This section determines the pressure at which the lattice parameter b of SnSiO4 (P2_1/c) reaches 4.511 Å, within 0.002 Å. The question is answered by calculations with PBEsol in Quantum ESPRESSO 7.5. Results can be obtained at 0, 2.5, 5 and 7.5 GPa, and at no other settings.

The search begins at 0 GPa, where the result is 4.552 Å.

It is known that pressure usually shortens the lattice parameters. As the value at this stage is too high, the search proceeds to 2.5 GPa, which gives 4.536 Å.

The last two runs, joined by a straight line, indicate the target at roughly 6.4 GPa. The closest setting that can be used is 7.5 GPa, where the result is 4.510 Å.

This value lies within the tolerance, and the search concludes.